## Finding the pressure that gives K4PbO4 (P-1) a chosen mean nearest-neighbour distance

Which pressure gives K4PbO4 (P-1) a mean nearest-neighbour distance of 2.3338 Å within 0.0010 Å? Runs with PET-OMAD-S in UPET 0.3.1 answer this. Runs are possible only at 0, 0.5, 1 and 1.5 GPa.

Starting at 0 GPa, the result is 2.3435 Å. The result is too high, and pressure usually brings the atoms closer together. The search therefore continues with 0.5 GPa, giving 2.3342 Å. The search is complete after two runs, as this result lies within tolerance.